### Finding the pressure that gives BP (wurtzite) a set volume per atom

The task is to set the pressure so that the volume per atom of BP (wurtzite) is 11.1 Å³, give or take 0.1 Å³. We use PBEsol calculations in VASP 6.6.1. Only the following settings are possible for the runs: 0, 2, 4 and 8 GPa.

The first result, at 4 GPa, is 11.3 Å³. The result was too high, so the setting had to change. From physics, pressure lowers the volume per atom. This points to 8 GPa, which gave 11.1 Å³. This is within the tolerance of the target, so the search ends.